Which of 10 crystals of three elements reaches a shear modulus of 43.29 GPa, within 6.00 GPa, is settled by calculation. With optB88-vdW in CP2K, the candidates are treated one at a time. The following table gives, for each candidate, the mean nearest-neighbour distance obtained in earlier calculations.

```
candidate     structure  mean nearest-neighbour distance (Å)
NbWMo6             Pmmm                                2.753
Si7Ge4Sn3            Cm                                2.456
Ba2TiO4          I4/mmm                                2.233
LiInSi     half-Heusler                                2.729
CdPb3Se4          Pm-3m                                3.087
CdPbAs2           I-42d                                2.718
GeSnN2             R-3m                                2.344
Hf3SeS5              R3                                2.554
HfTiC2           P4/mmm                                2.249
TiTaC2           P4/mmm                                2.201
```

Within crystals of three elements, earlier results show a larger mean nearest-neighbour distance mostly paired with a lower shear modulus, and this is what guides the choice here.

We begin with CdPbAs2 and obtain 16.80 GPa.

The value falls short, so we pick Hf3SeS5, whose mean nearest-neighbour distance is smaller at 2.554 Å. It yields 27.72 GPa.

The two latest results, taken on a straight line, point to a mean nearest-neighbour distance of roughly 2.320 Å. We choose GeSnN2, whose mean nearest-neighbour distance of 2.344 Å is the nearest remaining, and obtain 70.83 GPa.

A straight line through the last two results puts the target at a mean nearest-neighbour distance of about 2.478 Å. Of the remaining candidates, Si7Ge4Sn3 comes nearest, at 2.456 Å, and it gives 46.27 GPa.

With this, the crystal that matches the target of 43.29 GPa has been found.